The aim is a density of 10.17 g/cm³ for LuNiSb (half-Heusler), within 0.03 g/cm³, and the setting to vary is the pressure. Each run is an r2SCAN calculation in GPAW 26.7.0. For this question I work with the settings 0, 2, 4 and 8 GPa only, because those are the ones at which a run can be done.

To start, I take 2 GPa and get 9.98 g/cm³. The current result is too low. I use the fact that pressure raises the density, so 8 GPa is the natural next step. It gives 10.46 g/cm³.

A straight line through the last two runs reaches the target at about 4.4 GPa. The nearest setting available is 4 GPa, which gives 10.15 g/cm³. This is near enough to 10.17 g/cm³, and the search is finished.

For reference, here are all of these runs in the order I carried them out.

\begin{tabular}{lr}
\hline
pressure (GPa) & density (g/cm³) \\
\hline
2 & 9.98 \\
8 & 10.46 \\
4 & 10.15 \\
\hline
\end{tabular}